## Tuning the density of Fe3Co2Ni2 (Cm) by biaxial strain in the (010) plane

The goal is a density of 8.33 g/cm³ for Fe3Co2Ni2 (Cm), within 0.02 g/cm³. We vary the biaxial strain in the (010) plane and calculate with PBEsol in the unnamed code. Calculations are available only at 0, +1.5, +3 and +4.5 %.

At 0 %, the result is 8.79 g/cm³. So far the value is too high. The next setting is +1.5 %, chosen because stretching a crystal usually lowers its density. It gives 8.63 g/cm³. A linear estimate from the last two runs gives about +4.3 %. We run at +4.5 %, the closest setting, and obtain 8.34 g/cm³. The result lies within the tolerance. The search ends after three runs.

The table below lists all runs in the order in which they were made.

```
strain (%)  density (g/cm³)
0                      8.79
1.5                    8.63
4.5                    8.34
```